This section finds the pressure that gives InAg3 (Cu3Au type) a Young's modulus of 101.5 GPa. The tolerance is 1.0 GPa. PBEsol calculations in VASP are used. Runs are possible only at 0, 2.5, 5 and 7.5 GPa.

At 0 GPa, the first run gives 74.3 GPa. The first run was at an end of the available range, and the result came out too low. This leaves settings on one side only. The next choice is 2.5 GPa, which gives 83.8 GPa.

A linear estimate from the last two runs puts the target near 7.2 GPa. We run at 7.5 GPa, the closest setting, and get 101.6 GPa. That is close enough to 101.5 GPa. No further runs are needed.